The aim is to find the pressure at which the volume per atom of YScO3 (R-3c) reaches 14.6 Å³, within 0.1 Å³. This is determined from MACE-MPA-0 calculations in MACE. The available settings are limited to 0, 2.5, 5 and 10 GPa.

At 2.5 GPa, the first calculation gives 14.2 Å³.

The next run uses 0 GPa and gives 14.6 Å³. It was chosen because the value so far is too low and pressure lowers the volume per atom.

This meets the target within the tolerance. The search ends after two runs.